The task was to identify, among 10 crystals of space group Pm, a crystal with a mean nearest-neighbour distance of 2.19 Å ± 0.02 Å. I calculated candidates one by one using vdW-DF-cx in SIESTA 5.4.2.

I list the candidates with their mean atomic mass, which was available before the search.

```
candidate,mean atomic mass (u)
Hf3TaSi3Ge,109.2
NbAlBr2N2,51.3
Ti3TaSi3Ge,60.2
ZrTiH2,35.3
AgAuPdSn,132.5
Sn4Te5S3,100.8
Zr3TaSi3Ge,76.4
Ti2CoPtSi4,57.8
TaMoS4,67.5
NiPdIr2Ge4,105.0
```

For crystals of space group Pm, earlier results show that a higher mean atomic mass mostly goes with a larger mean nearest-neighbour distance, and I choose the next candidate on that basis.

1. Starting candidate: ZrTiH2, result 1.91 Å.
2. Since the value falls short of the target, I took TaMoS4, whose mean atomic mass is higher at 67.5 u. The result was 2.43 Å.
3. A straight line through the last two results puts the target at a mean atomic mass of about 52.6 u. Of the remaining candidates, NbAlBr2N2 comes nearest (51.3 u), and it gave 2.20 Å.

That matches the target of 2.19 Å within the tolerance, so this is the crystal I was after.